# A target band gap among crystals that contain tellurium

Among 11 crystals that contain tellurium, we search for one whose band gap is 0.30 eV within 0.04 eV. The candidates are calculated one by one with revPBE+D3(BJ), using SIESTA. The mean atomic mass is known beforehand for all candidates and is given in the following table.

| candidate | mean atomic mass (u) |
|---|---|
| Cd5HgTe3S3 (Pm) | 103.5 |
| Mg4As2Te (P-6m2) | 53.5 |
| ZnHg4Te4Se (R3m) | 145.7 |
| CdHg2Te3 (Imm2) | 149.4 |
| In8Te2Se3S3 (P3m1) | 94.2 |
| Zn3TeSeS (Cm) | 72.5 |
| Ga2TeSe (R3m) | 86.5 |
| Ga8Te2Se3S3 (P3m1) | 71.6 |
| CdTe (wurtzite) | 120.0 |
| Sb2Te3 (Pnma) | 125.3 |
| BeHg4Te4Se (R3m) | 140.1 |

In crystals that contain tellurium, as earlier results show, the band gap mostly decreases as the mean atomic mass becomes higher. This served as our guide in the search. The first candidate is ZnHg4Te4Se, and its band gap comes out as 0.00 eV. The last result falls short, so we go to Sb2Te3, where the mean atomic mass is lower (125.3 u). The calculation gives 0.30 eV. This is the crystal we were looking for, so the search ends here.